Finding a crystal with a chosen elastic constant C11 among crystals that contain selenium

Here we search among crystals. There are 15 crystals that contain selenium to choose from. We want an elastic constant C11 of 120.8 GPa (within 2.0 GPa). Each calculation uses LAMMPS with Stillinger-Weber and covers one candidate.

Each candidate's mean nearest-neighbour distance is known from earlier calculations. The table lists them.

| candidate | mean nearest-neighbour distance (Å) |
|---|---|
| Hg2SeS (P3m1) | 2.5607 |
| Cd5HgSeS5 (P3m1) | 2.5330 |
| Cd2TeSe (P3m1) | 2.6679 |
| Cd2Hg6Te6SeS (R3m) | 2.6757 |
| Zn4Te3Se (R3m) | 2.5676 |
| Cd2HgTe2Se (P3m1) | 2.7063 |
| ZnSe (wurtzite) | 2.4547 |
| Cd2Hg6Se3S5 (P3m1) | 2.5537 |
| Zn5CdSe6 (P3m1) | 2.4623 |
| ZnHg2SeS2 (I-4m2) | 2.4669 |
| Zn3Hg3TeSe2S3 (P31m) | 2.4459 |
| Zn2Cd2TeSe2S (P3m1) | 2.5066 |
| Zn5Se2S3 (I-4m2) | 2.3813 |
| Cd5HgTe4Se2 (P3m1) | 2.7098 |
| Cd6TeSe3S2 (P31m) | 2.5881 |

For crystals that contain selenium, past results show a trend. When the mean nearest-neighbour distance is larger, the elastic constant C11 is mostly lower. We let this guide the search.

Our first calculation is for Zn5CdSe6. It gives 109.3 GPa. Since the value is too low, a crystal with a smaller mean nearest-neighbour distance is chosen next. This is Zn5Se2S3, with 2.3813 Å, and it gives 121.4 GPa. So this is the crystal that matches the target of 120.8 GPa. The search ends.